# Searching single layers for a wanted effective electron mass

Among 16 single layers, we look for one that reaches an effective electron mass of 1.31 mₑ, within 0.05 mₑ, calculating each candidate with r2SCAN+D3(BJ) in the unnamed plane-wave code. Earlier calculations give the minimum direct gap of each candidate, as the following table lists.

```
candidate    minimum direct gap (eV)
SiS2                             2.4
MgSn5O6                          3.1
MoS2                             1.8
TiGeTe6                          0.6
AlCl3                            6.3
Bi3SbTe3Se3                      1.4
As2Te2S                          1.2
YSiTe3                           1.5
In2SeS                           2.2
Mo3TeSeS4                        1.6
ZnSnSe2                          1.7
InSbS                            2.2
W2MoSeS5                         1.8
Cu2SO4                           2.7
GaS                              3.3
ZrHf2TiS8                        1.0
```

Earlier results for single layers guide the search. In these crystals, the effective electron mass is mostly larger when the minimum direct gap is larger.

1. For Cu2SO4, the first candidate, the calculated effective electron mass is 0.89 mₑ.
2. The result lies below the target. We therefore turn to GaS, whose minimum direct gap of 3.3 eV is larger, and obtain 0.51 mₑ.
3. The value for GaS moves the wrong way. Clearly the minimum direct gap is not all that counts. Since the value is too low, we choose AlCl3, with a larger minimum direct gap of 6.3 eV. The calculation gives 1.33 mₑ.

That matches the target of 1.31 mₑ, and the search stops after three runs.